We want to find the strain along [010] under uniaxial stress at which SiGe7 (Amm2) has a volume per atom of 22.64 Å³, give or take 0.02 Å³. To get there, we run PET-MAD-S 1.6 in UPET. Keep in mind that the choices are -1, 0, +1 and +2 %. We can't do a run at any other setting.

At +2 %, the result is 22.76 Å³. So far the result is too high. The physics helps here: stretching a crystal usually gives it more volume. Following that, we pick 0 %, which comes out at 22.54 Å³. A straight line through the last two runs hits the target at about +0.9 %. The nearest setting we can use is +1 %, which gives 22.65 Å³. This is close enough to 22.64 Å³, within the tolerance, so the search is done after three runs.

For reference, this is the full list of runs, kept in the order we ran them.

| strain (%) | volume per atom (Å³) |
|---|---|
| 2 | 22.76 |
| 0 | 22.54 |
| 1 | 22.65 |